Among 12 sheets that contain niobium, one is sought whose work function lies within 0.030 eV of 5.743 eV. Candidates are calculated one after the other, using PBE in Quantum ESPRESSO. Earlier calculations provide these values of the mean nearest-neighbour distance:

```
candidate   mean nearest-neighbour distance (Å)
TaNbTe2Se2                                2.678
NbCrS4                                    2.357
NbSnS4                                    2.508
Nb2PdSe6                                  2.548
NbCoS4                                    2.333
NbSbSe4                                   2.639
TaNbSe2O2                                 2.266
Nb2PtSnS8                                 2.466
TaNbSe2S2                                 2.514
Nb3Se2S4                                  2.511
NbMoS4                                    2.432
TaNbS4                                    2.478
```

For sheets that contain niobium, the work function mostly falls as the mean nearest-neighbour distance rises. Earlier results show this. The choice of the next candidate follows it. The search starts with Nb2PdSe6. The result is 5.174 eV. Too low. NbCrS4 is chosen next for its smaller mean nearest-neighbour distance of 2.357 Å. The result is 5.922 eV. By a straight line through the last two results, the target lies at a mean nearest-neighbour distance of about 2.403 Å. Among those not yet calculated, NbMoS4 is closest, with 2.432 Å. Its result is 6.032 eV. NbMoS4 did not behave as the rule of thumb expects. Its result went further from the target. So the mean nearest-neighbour distance alone does not decide. Going to a larger mean nearest-neighbour distance because the value is too high: TaNbSe2S2, mean nearest-neighbour distance 2.514 Å, result 5.743 eV. The crystal meets the target. No further candidates are needed.